## Screening crystals of three elements for a target Young's modulus

To find which of 10 crystals of three elements reaches a Young's modulus of 72.4 GPa (within 3.0 GPa), candidates were run one by one with PET-MAD-S 1.6 in UPET 0.3.1. From earlier calculations, the mean nearest-neighbour distance of each candidate is:

| candidate | structure | mean nearest-neighbour distance (Å) |
|---|---|---|
| BaInPt | P-6m2 | 3.00 |
| Ca2AsCl | P3m1 | 2.83 |
| BaCa2F6 | Immm | 2.40 |
| Cu12Sn3Sb | Fmm2 | 2.62 |
| ThCu2Si2 | P4/nmm | 2.54 |
| Au2SnSe3 | Imm2 | 2.53 |
| Ga2BiN3 | Cm | 1.99 |
| Ga3In2P5 | Cm | 2.40 |
| Cd2HgF6 | Immm | 2.34 |
| Al5AgTe8 | F-43m | 2.71 |

Guided by earlier results for crystals of three elements, where a larger mean nearest-neighbour distance mostly came with a lower Young's modulus, the search picks candidates accordingly.

Run 1: Cu12Sn3Sb, with 98.3 GPa. That is too high, so a crystal with a larger mean nearest-neighbour distance is next: Ca2AsCl, with a mean nearest-neighbour distance of 2.83 Å. It gives 26.6 GPa. Linear estimate from the last two results: a mean nearest-neighbour distance of about 2.70 Å. The closest candidate left is Al5AgTe8, at 2.71 Å, which yields 52.5 GPa. After three runs, the search ends without a candidate. The guiding rule and the data collected place the required mean nearest-neighbour distance between 2.62 Å and 2.71 Å, and no remaining untried candidate lies there. Closest result: Al5AgTe8, with 52.5 GPa.